This search concerns Zr3GeO8 (Pmmm) and its effective hole mass. The target is 2.177 mₑ, with a tolerance of 0.005 mₑ. The setting to vary is the strain along [010] under uniaxial stress, and the runs use PBE in VASP 6.6.1. The available settings are limited to 0, +1, +2 and +3 %.

A first calculation at 0 % yields 2.163 mₑ. The first run was made at a setting at one end of the range, and its value was too low, so only settings on one side remain. The next run therefore uses +2 %, which gives 2.209 mₑ. A linear estimate from the last two runs puts the target near +0.6 %. The closest setting that can be used is +1 %. The run there gives 2.178 mₑ. That meets the target of 2.177 mₑ. No further runs are needed.